At which pressure would the lattice parameter c of CsYO2 (P6_3/mmc) come to 13.456 Å, within 0.020 Å? We answered this with PBEsol runs in GPAW. Runs were possible only at 0, 1.5, 3, 4.5 and 6 GPa.

Starting at 0 GPa, we obtained 13.492 Å. The result so far was too high. It is known that pressure usually shortens the lattice parameters, so 3 GPa was chosen next and gave 13.312 Å. With the target between the values at 0 GPa and 3 GPa, the next choice was 1.5 GPa. This gave 13.398 Å. No setting met the tolerance. The target of 13.456 Å lay between the results for 0 GPa and 1.5 GPa, which are neighbouring settings, but neither was close enough. The closest was 0 GPa, at 13.492 Å, and a straight line between the two results reached the target at about 0.6 GPa.

The runs are listed below in the order in which they were done.

| pressure (GPa) | c (Å) |
|---|---|
| 0 | 13.492 |
| 3 | 13.312 |
| 1.5 | 13.398 |